## The density of HfTaN2 (P-6m2) as a function of strain along [0001] under uniaxial stress

Our task is to find the strain along [0001] under uniaxial stress that brings the density of HfTaN2 (P-6m2) to 14.445 g/cm³, within 0.007 g/cm³. Each trial is a calculation with PBE, run in CP2K 2026.2. Runs can only be made at 0, +0.5, +1 and +1.5 %.

At 0 %, the starting point, the value comes out as 14.578 g/cm³. Here the result is too high. Since stretching a crystal usually lowers its density, we can tell where to look rather than guess. The next run uses +0.5 %, and it yields 14.534 g/cm³.

Drawing a straight line through the last two results, we expect the target near +1.51 %. We run at +1.5 %, the closest setting available, and obtain 14.443 g/cm³. We are now within the tolerance, and the search is complete.